# Which thickness of a film with (100) faces gives Al2AsP (P-4m2) the electron affinity I want

To find the thickness of a film with (100) faces at which the electron affinity of Al2AsP (P-4m2) comes to 4.59 eV, give or take 0.02 eV, I did a series of PBE runs in Quantum ESPRESSO. I have 6, 9.9, 13.9 and 17.9 Å to choose from when setting up runs, and nothing in between.

At 13.9 Å the result is 4.53 eV.

The value is below the target. To see which direction raises it, I ran 9.9 Å next and got 4.59 eV. The target of 4.59 eV is met within the tolerance, and the search stops.